**Search over share of Ge replaced by Zr for a target density of Si3Ge3N8 (R-3m)**

Calculations with PET-OMat-S in UPET are used to find the share of Ge replaced by Zr at which the density of Si3Ge3N8 (R-3m) comes to 5.13 g/cm³, within 0.01 g/cm³. Runs are possible at 0, 33.3, 66.7 and 100 % and at no other settings.

A first run was made at 0 %, giving 5.30 g/cm³. As the value from the first run, made at the edge of the available settings, was too high, only settings on one side are left to be considered. The run with 33.3 % gives 5.13 g/cm³. The tolerance is met, so the search is ended here.